### Finding the strain along [001] under uniaxial stress that gives Si4Ge5Sn (I-4) a chosen volume per atom

Our question: at what strain along [001] under uniaxial stress does the volume per atom of Si4Ge5Sn (I-4) reach 22.75 Å³, within 0.02 Å³? We answer it with PBEsol calculations in GPAW. Our choice is limited to -1.6, -0.8, 0, +0.8 and +1.6 %. Any other setting is outside what we can compute.

Our starting point is 0 %. There the value is 22.63 Å³. Physics tells us that stretching a crystal usually gives it more volume. The value is too low, so we step to +0.8 %. The result is 22.70 Å³.

A linear estimate from the last two runs puts the target near +1.37 %. We take the closest setting we have, +1.6 %. The result is 22.79 Å³. No setting reaches the target. The target of 22.75 Å³ lies between the results for +0.8 % and +1.6 %, which are neighbours, but neither is within the tolerance. The closest is +1.6 %, with 22.79 Å³. A straight line between the two results reaches the target at about +1.24 %.